Target: mean nearest-neighbour distance of Ge2Sb2Se5 (Cm) equal to 2.6371 Å (tolerance 0.0010 Å). Varied: share of Sb replaced by Bi. Method: PBEsol, VASP. Calculations are available only at 0, 25, 50, 75 and 100 %.

The first run, at 0 %, gives 2.6307 Å. The search started at an end of the setting range. That run gave a value below the target, so the remaining candidates all lie on one side of it. 50 % is next and gives 2.6413 Å.

Fitting a straight line to the last two results puts the target near 30 %. The run at 25 %, the closest available setting, gives 2.6364 Å. This is within the tolerance, and the search ends.